Which of 9 crystals that contain magnesium has a shear modulus of 12 GPa, within 2 GPa? To find out, I calculated the shear modulus for one candidate at a time. I used PET-OMAD-S in UPET.

For each candidate, the volume per atom is already known from earlier work. The table shows these values.

| candidate | structure | volume per atom (Å³) |
|---|---|---|
| MgSnPb4Se2S4 | Pm | 24.9 |
| MgZnBeTe3 | P3m1 | 27.6 |
| Mg3CdTe2Se2 | Pm | 30.0 |
| MgCu3 | R-3m | 13.2 |
| MgZnSn2O6 | R3 | 11.4 |
| LiMgSn | P6_3/mmc | 21.6 |
| CaMg2SbN | P4/mmm | 18.3 |
| MgO | rock salt | 9.4 |
| MgZnHgTe3 | P3m1 | 31.9 |

Among crystals that contain magnesium, a larger volume per atom mostly goes with a lower shear modulus. This is known from earlier results. It helps us choose the next candidate. The search begins with MgO. Its shear modulus is 127 GPa. This result is too high. So the next candidate should have a larger volume per atom. I chose MgZnHgTe3, with a volume per atom of 31.9 Å³. It gives 13 GPa. This crystal meets the target. No further candidates need to be checked.